### Screening crystals of space group P-3m1 that contain nitrogen for a target linear thermal expansion coefficient at 300 K

This workflow searches 10 crystals of space group P-3m1 that contain nitrogen for one whose linear thermal expansion coefficient at 300 K equals 7.7 ×10⁻⁶/K to within 0.2 ×10⁻⁶/K, calculating candidates one after another with PBEsol in VASP 6.6.1.

Earlier calculations already provide the bulk modulus for every candidate, and these values are collected in the following table.

| candidate | bulk modulus (GPa) |
|---|---|
| HfTaN2 | 305 |
| Al2GaN3 | 253 |
| Zr2TaC2N | 280 |
| AlIn2N3 | 202 |
| Ti2TaC2N | 299 |
| ScIn2N3 | 190 |
| GaIn2N3 | 191 |
| SrZn2N2 | 122 |
| Sc2InN3 | 202 |
| Hf2TiN3 | 285 |

For crystals of space group P-3m1 that contain nitrogen, a higher bulk modulus has mostly been found together with a smaller linear thermal expansion coefficient at 300 K in earlier results. The search uses this to decide which candidate to calculate next. Starting the search, Sc2InN3 is calculated first and gives 8.8 ×10⁻⁶/K. Since the result lies above the target, a crystal with a higher bulk modulus is taken next: Al2GaN3, at 253 GPa, which gives 8.1 ×10⁻⁶/K. Drawing a straight line through the two most recent results places the target near a bulk modulus of 282 GPa. The nearest remaining crystal is Zr2TaC2N, at 280 GPa, which yields 5.4 ×10⁻⁶/K. After three runs, the workflow stops without a crystal that meets the target of 7.7 ×10⁻⁶/K. The results and the search rule both point to a bulk modulus between 253 GPa and 280 GPa, but no candidate left untried lies there. Of the crystals computed, Al2GaN3 came nearest, with 8.1 ×10⁻⁶/K.